# A screen of crystals of space group Immm by volume per atom

The goal was to find, among 8 crystals of space group Immm, a crystal with a volume per atom of 9.5 Å³, give or take 0.5 Å³. Candidates were calculated one by one with PBEsol in GPAW 26.7.0.

The mean atomic mass was already known for every candidate, as the table below lists.

| candidate | mean atomic mass (u) |
|---|---|
| Tl2BiAsCl8 | 81 |
| Au5Br2Cl3 | 125 |
| Al3Cu2 | 42 |
| Ti3SiO8 | 25 |
| Nb3V2CN4 | 45 |
| Ga4Mo | 75 |
| Sc2InN3 | 41 |
| Zn2BeSe3 | 63 |

The choice of candidates drew on a pattern seen earlier in crystals of space group Immm: where the mean atomic mass was higher, the volume per atom was mostly larger as well.

Ga4Mo was calculated first. Its volume per atom came to 17.1 Å³.

With the result too high, the next pick was Al3Cu2, whose mean atomic mass was lower at 42 u. It gave 13.9 Å³.

Since the value was above the target, Ti3SiO8 was tried next, with a lower mean atomic mass of 25 u. The result was 9.8 Å³.

That was close enough to 9.5 Å³, so this crystal was the one the search had been looking for. It took three runs.